Calculations with UPET 0.3.1 at the PET-OMat-S level were used to find the pressure for which the density of ReB2 (P6_3/mmc) lies within 0.01 g/cm³ of 12.62 g/cm³. I could run the calculations only at the following settings: 0, 2, 4 and 8 GPa.

A first run at 0 GPa resulted in 12.55 g/cm³.

It is known that pressure raises the density. Because the current value was too low, this pointed to 2 GPa as the next setting, and the run there gave 12.62 g/cm³.

Since this value lies within the tolerance, no further runs were needed, and the search took two runs in total.